# Setting share of Si replaced by Ge so that TiSi (Pnma) has the wanted lattice parameter c

Search over share of Si replaced by Ge for TiSi (Pnma): the lattice parameter c should come to 4.982 Å within 0.002 Å. Calculations: MACE-MPA-0, MACE. Only the settings 0, 6.25, 12.5 and 25 % are open for runs.

Initial setting 25 % gives 5.003 Å. With the first run at one end of the range and its value too high, there is only one direction left to search. 6.25 % comes next and yields 4.971 Å. From a linear estimate, the target lies at about 12.7 %. Running the nearest setting, 12.5 %: 4.982 Å. This meets the target within the tolerance, and no further runs are needed.

The full set of runs follows, in order of execution.

```
share replaced (%)  c (Å)
25                  5.003
6.25                4.971
12.5                4.982
```